A search is made among 13 crystals of four elements for a volume per atom of 6.803 Å³, within 0.700 Å³. One candidate at a time is calculated, with AM05 in VASP 6.6.1.

For guidance, the already known mean atomic mass of every candidate is tabulated below.

```
candidate    structure  mean atomic mass (u)
Al2GaSb2As        P3m1                    74
TiTaAlW          F-43m                   110
Y2Sc3AlN6           Cm                    35
Al2GaB3Sb6        P3m1                    74
ZrTaPb2O6       P4/mmm                    78
MgSnPb4S6         P2/m                    97
Sr2H2BrCl         P4mm                    49
VCrB7C              Pm                    19
BaSrZr2O6        I-42m                    50
CdHgPCl           P3m1                    95
ZrCo6Si2Ge4      P-6m2                    61
GeSnPbC           Pmm2                   103
SrTiFe2O6          R32                    34
```

Previous results for crystals of four elements indicate that a higher mean atomic mass mostly comes with a larger volume per atom. Candidates were chosen with this in mind. The search starts with BaSrZr2O6, for which a volume per atom of 14.223 Å³ is obtained. Above target, so the next candidate has a lower mean atomic mass: VCrB7C at 19 u, giving 7.232 Å³. The crystal sought has been found.